So, for GeO2 (rutile), we're looking for the biaxial strain in the (001) plane where the density comes out at 6.184 g/cm³, within 0.008 g/cm³. Each run is a PBEsol calculation in VASP. Here the choice is fixed in advance: a run is possible at -1, -0.5, 0, +0.5 and +1 % and at no other setting.

The first run, at +1 %, gives 6.058 g/cm³. So far the result is too low. We know that stretching a crystal usually lowers its density. That points us to 0 %, which comes out at 6.144 g/cm³. A linear estimate from the last two runs points to about -0.47 %. Taking the nearest available setting, -0.5 %, we get 6.184 g/cm³. That is within the tolerance, so we stop.